The aim was a volume per atom of 13.282 Å³ for SrZrTiPbO6 (Pmm2), within 0.020 Å³, by varying the strain along [001] under uniaxial stress. Calculations used PET-MAD-S 1.6 in UPET. Only -3, -1.5, 0, +1.5 and +3 % are available as settings for the runs.

A first calculation at +1.5 % yields 13.607 Å³. The current result is too high. Because stretching a crystal usually gives it more volume, the search moved to -1.5 %, which gave 13.384 Å³. The linear estimate is -2.9 %. The nearest setting we can use is -3 %. It gives 13.270 Å³. The result is close enough to 13.282 Å³, so no further runs were needed.